This search concerns TiFeO3 (R-3) and its mean nearest-neighbour distance. The target is 1.9195 Å, with a tolerance of 0.0020 Å. The setting to vary is the biaxial strain in the (0001) plane, and the runs use PBE in VASP 6.6.1. Runs can be carried out at -2.4, -1.2, 0, +1.2 and +2.4 % and at no other settings.

The search starts at +2.4 %. The result is 1.9552 Å.

At this point the value is too high. The relevant fact is that stretching a crystal usually moves its atoms apart. This points to 0 % as the next setting. The run gives 1.9348 Å.

The direction was right, but the step was too short. We go further, to −1.2 %. This gives 1.9253 Å.

Drawing a straight line through the last two results gives about −1.9 % for the target. The nearest setting available is −2.4 %. It yields 1.9163 Å.

The search ends without a match. The target 1.9195 Å falls between the results of the neighbouring settings −2.4 % and −1.2 %. Neither lies within the tolerance. The best of the two is −2.4 %, at 1.9163 Å. Interpolating linearly, the target would be reached near −2.0 %.